The question here is which of 14 crystals that contain silicon has an effective hole mass of 1.493 mₑ, within 0.100 mₑ. The effective hole mass is calculated one candidate at a time with PBE in Quantum ESPRESSO 7.5.

For each candidate, the minimum direct gap is already known from previous calculations. The values are:

| candidate | structure | minimum direct gap (eV) |
|---|---|---|
| ZrHf2SiO8 | Pmm2 | 1.699 |
| Ga2SiO5 | Pnma | 3.259 |
| Si7GeSn2 | Cm | 0.535 |
| Si7GeC8 | R3m | 3.007 |
| Hf2SiSnO8 | I-4m2 | 3.380 |
| Ti2SiN4 | I-42d | 1.248 |
| Si3N4 | P6_3/m | 4.448 |
| MgSc2SiO6 | P-6m2 | 2.181 |
| SiGeSn2O8 | Pm | 1.213 |
| Zr2HfSiO8 | I-4m2 | 4.395 |
| TiSi3C4 | P3m1 | 1.372 |
| Si3GeO8 | C2/m | 3.594 |
| Si4PbC5 | R3m | 0.999 |
| Si2PbN4 | Cc | 0.973 |

Earlier results for crystals that contain silicon show that those with a larger minimum direct gap mostly have a larger effective hole mass. This guides the choice of the next candidate.

For Zr2HfSiO8, the first crystal calculated, the result is 7.331 mₑ. That is above the target, so we choose Si7GeSn2, whose minimum direct gap of 0.535 eV is smaller. It gives 0.150 mₑ. From a linear estimate through the last two results, the target lies near a minimum direct gap of 1.257 eV. The closest remaining candidate is Ti2SiN4, at 1.248 eV, which gives 1.252 mₑ. A straight line through the last two results places the target at a minimum direct gap of about 1.404 eV. The closest remaining candidate is TiSi3C4 (1.372 eV), which gives 0.720 mₑ. Contrary to the rule of thumb, TiSi3C4 lies further from the target than before. So the minimum direct gap does not decide alone, and we go on. To bring the value up, we go to a larger minimum direct gap. The candidate ZrHf2SiO8, at 1.699 eV, gives 1.467 mₑ. Since this is within the tolerance of the target, no further crystals need to be examined.